At which biaxial strain in the (110) plane does the strain normal to the plane of HoAs (rock salt) reach −0.82 %, within 0.20 %? We answer this with PET-OMat-S calculations in UPET 0.3.1. Runs are only possible at the following settings: -3, -1.5, +1.5 and +3 %.

A first calculation at +3 % yields −1.81 %.

It is well established that a crystal that is stretched in a plane usually gets thinner across it. With the current value too low, the sensible next choice is +1.5 %, and it yields −0.95 %.

Since this lies within the tolerance, no further runs are needed.